At which biaxial strain in the (001) plane does LaCeMg2 (Heusler) attain a strain normal to the plane of -0.69 %, within 0.10 %? PET-OMat-S calculations in UPET address this. The accessible settings are limited to -1, -0.5, +0.5 and +1 %.

Starting from -1 %, the result is 1.44 %. Physical reasoning sets the next step: a crystal that is stretched in a plane usually gets thinner across it. As the value is too high, the search continues at +0.5 % and obtains -0.70 %.

This lies within the tolerance of the target, so the search ends after two runs. Exactly -0.69 % corresponds, by interpolation, to roughly +0.493 %.